Adjusting volume per atom to reach a set pressure in In (Pm-3m)

This search looked for the volume per atom that brought the pressure of In (Pm-3m) to 410.9 GPa, with a tolerance of 20.0 GPa, using LDA in VASP 6.6.1. Runs were possible only at the following settings: 10.69, 24.139, 25.188, 26.216, 26.238, 27.287, 28.336 and 29.386 Å³.

Starting at 26.238 Å³, the calculated value was 0.0 GPa. The current value was too low, and a smaller volume means a higher pressure. Accordingly, 10.69 Å³ was chosen as the next setting. Its run gave 415.4 GPa. With the result within the tolerance around the target of 410.9 GPa, the search was complete after two runs. Interpolating between the runs, exactly 410.9 GPa would have been reached at about 10.8584 Å³.